Adjusting pressure to reach a chosen lattice parameter a in YScGa2N4 (Cm)

Goal for YScGa2N4 (Cm): find the pressure that gives a lattice parameter a of 10.47 Å, to within 0.01 Å. Runs are done in the unnamed plane-wave code at the PBE level. Calculations are limited to 0, 3, 6 and 9 GPa.

Run 1, at 0 GPa, yields 10.52 Å. Current value too high. As pressure usually shortens the lattice parameters, 6 GPa is the setting to try now. It gives 10.43 Å. A straight line through the last two runs reaches the target at about 3.3 GPa. The nearest available setting is 3 GPa, which gives 10.47 Å. This meets the target of 10.47 Å. Search ends.